For Si3CO8 (C2), the band gap should reach 8.61 eV, within 0.01 eV. The biaxial strain in the (001) plane needed is found with PBE0@PBE in GPAW. The structures were relaxed beforehand with PBEsol. Calculations are available only at -1.5, -0.75, 0, +0.75 and +1.5 %.

At 0 %, the first run gives 8.66 eV.

The value is too high. With one run the direction is unknown, so a second is made at +0.75 %, giving 8.61 eV.

This is within the tolerance, so the search ends after two runs.